We search for the biaxial strain in the (0001) plane that brings the band gap of GeTe (R3m) to 1.371 eV within 0.008 eV, using PBE0@PBE in GPAW 26.7.0. A relaxation with r2SCAN precedes these calculations and fixes the structures. Runs are available at -0.75, 0, +0.75 and +1.5 % and at no other setting.

At +0.75 %, the first calculation yields 1.321 eV. This is too low, and one run does not show which way to go, so we try +1.5 % next. It gives 1.375 eV. That meets the target of 1.371 eV within the tolerance, and the search stops after two runs. From an interpolation between the runs, we estimate that +1.444 % gives exactly 1.371 eV.